### How to tune the change in volume per atom of LiAuO (Fddd) through the pressure

We look for the pressure at which LiAuO (Fddd) has a change in volume per atom of −5.682 %. A result within 0.600 % of this counts as a match. All runs use PBE in SIESTA. Only the following settings are open to us for calculations: 5, 10, 15 and 20 GPa. Any answer must come from one of these.

Our first calculation is at 15 GPa, and the result is −14.274 %. We are too low so far. A single run does not show which way to go, so a second run at 10 GPa is needed. It gives −10.562 %. A straight line through the last two runs reaches the target at about 3.4 GPa. The nearest setting available is 5 GPa, and it gives −5.918 %. This is close enough to the target of −5.682 %, so the search ends after three runs.

To keep track of the steps, all runs are collected here in the order they were carried out.

| pressure (GPa) | change in volume (%) |
|---|---|
| 15 | −14.274 |
| 10 | −10.562 |
| 5 | −5.918 |